I wanted to know at which biaxial strain in the (001) plane the electron mean free path at 300 K of In2Au (antifluorite) reaches 15.0 nm, within 0.1 nm. I answered this with calculations using PBEsol in the unnamed plane-wave code. The answer has to come from runs at -0.8, 0, +0.8 and +1.6 %, as I cannot run at any other setting.

A first calculation at 0 % gives 15.3 nm.

Since the result is too high and one run cannot show the direction, I ran a second calculation at +1.6 %. The result is 14.7 nm.

The linear estimate from the last two runs is about +0.80 %. I used +0.8 %, the nearest setting available, and it gives 15.1 nm.

The result meets the target of 15.0 nm within the tolerance, so the search ends after three runs.